At which biaxial strain in the (111) plane does the volume per atom of Ba2YNbO6 (Fm-3m) come to 14.84 Å³, within 0.03 Å³? I settle this with PBEsol calculations in VASP 6.6.1. I can run the calculations only at the following settings: -2, -1, 0, +1 and +2 %.

My first calculation is at −2 %, with a result of 14.53 Å³. So far the value is too low. It is known that stretching a crystal usually gives it more volume. I therefore choose −1 % as the next setting and obtain 14.69 Å³. Drawing a straight line through the last two runs puts the target at roughly −0.1 %. I take 0 %, the nearest available, and get 14.85 Å³. The result lies within the tolerance. I end the search after three runs.